At which pressure does the Drude plasma energy of ScP (rock salt) reach 3.58 eV, within 0.03 eV? I answer this with PBEsol calculations in the unnamed code. I can only run the calculations at 0, 4, 8 and 16 GPa, so the answer must be picked from these settings.

Starting at 0 GPa, I obtain 3.27 eV. My first run already used a setting at one end of the range, and its value came out too low. That leaves only settings on one side, so I try 4 GPa next. It gives 3.44 eV. By a straight line through the two most recent points, the target lies at about 7.3 GPa. At 8 GPa, the closest setting I can use, I get 3.57 eV. Close enough: the search finishes here, after three runs in total.